## Screening crystals of space group I-42m for a given value of lattice parameter c

This section searches 12 crystals of space group I-42m for one whose lattice parameter c is 10.8514 Å, within 0.0700 Å. Each candidate is calculated in turn with PBE0 in VASP.

For every candidate, the mean atomic mass is known in advance. The values are as follows.

```
candidate,mean atomic mass (u)
Mg2AlAgSe4,62.42
LiMg2GaS4,31.69
LiAlCd2Te4,96.14
AlCd2AgTe4,108.76
Mg2AlCuS4,33.42
AlCd2CuTe4,103.22
Al4GeSb2Se,62.88
Mg2ScCuS4,35.67
KMg2GaS4,35.71
Mg2GaAuS4,55.44
Ga4GeSb2Se,84.25
Cu2HgSnTe4,119.60
```

The search is guided by earlier results for crystals of space group I-42m, in which those with a higher mean atomic mass mostly also have a larger lattice parameter c. For the first candidate, Cu2HgSnTe4, the calculated lattice parameter c is 12.3502 Å. The result lies above the target. The next candidate therefore has a lower mean atomic mass: Mg2AlAgSe4, at 62.42 u, which gives 11.3481 Å. A straight line through the last two results puts the target at a mean atomic mass of about 34.08 u. Of the candidates left, Mg2AlCuS4 comes nearest (33.42 u), and it gives 10.8934 Å. Mg2AlCuS4 meets the target with 10.8934 Å, after three runs.